The question is which strain along [11-20] under uniaxial stress brings the mean nearest-neighbour distance of Si5Ge (P3m1) to 2.3706 Å, within 0.0002 Å. Runs with r2SCAN in GPAW are used to find it. Only the settings -2.4, -1.2, 0, +1.2 and +2.4 % are accessible in the calculations.

The initial setting is -1.2 %. It gives 2.3596 Å. The value obtained so far was too low. It is known that stretching a crystal usually moves its atoms apart. The next run therefore used 0 %, on the side this points to. It gave 2.3696 Å.

A larger step in the same direction is needed. The run at +1.2 % gives 2.3702 Å. A linear estimate puts the target at roughly +2.0 %. The nearest setting, +2.4 %, gives 2.3707 Å. The target was 2.3706 Å, and this result lies within the tolerance. The search therefore ends.